Searching nitrogen-doped crystals for a chosen substitution energy

Calculations with PBE+D3(BJ) in VASP search 12 nitrogen-doped crystals for a substitution energy of 3.47 eV, within 0.10 eV, one candidate at a time. Earlier calculations give the distance to the site's neighbours of each candidate, as the table below lists.

```
candidate   crystal structure                                                               defect  mean distance to neighbours (Å)
LiO8                     C2/m                                            N-doped, cell of 36 atoms                           1.1540
TaWSe2S2                 P3m1                                            N-doped, cell of 24 atoms                           2.0170
GeSiC2                  P-6m2                                            N-doped, cell of 36 atoms                           1.8156
PtSnSe4                 P-3m1                                            N-doped, cell of 24 atoms                           2.1664
Bi4Se3                   R-3m                                            N-doped, cell of 28 atoms                           2.2908
Mo4TeSe5S2               P3m1                                            N-doped, cell of 36 atoms                           2.0120
Ga4Se3S                  P3m1                                            N-doped, cell of 32 atoms                           1.9615
PtSn2S6                 P-3m1                                            N-doped, cell of 36 atoms                           2.1382
TiMoSe2S2               P-6m2                                            N-doped, cell of 24 atoms                           1.9611
TiS2                CdI2 type  N-doped, +1.5% biaxial strain in the (0001) plane, cell of 27 atoms                           1.9253
PtSnSe3S                 P3m1                                            N-doped, cell of 24 atoms                           2.2008
PtRhO4                   P3m1                                            N-doped, cell of 24 atoms                           1.9681
```

For nitrogen-doped crystals, earlier results link a larger distance to the site's neighbours to a higher substitution energy in most cases, and the search relies on this link. A calculation for N-doped PtRhO4, the first candidate, yields 2.74 eV. The result falls short of the target. We turn to a crystal with a larger distance to the site's neighbours, N-doped PtSn2S6 with 2.1382 Å, and obtain 3.40 eV. This crystal fits the target of 3.47 eV, and the search concludes after two runs in total.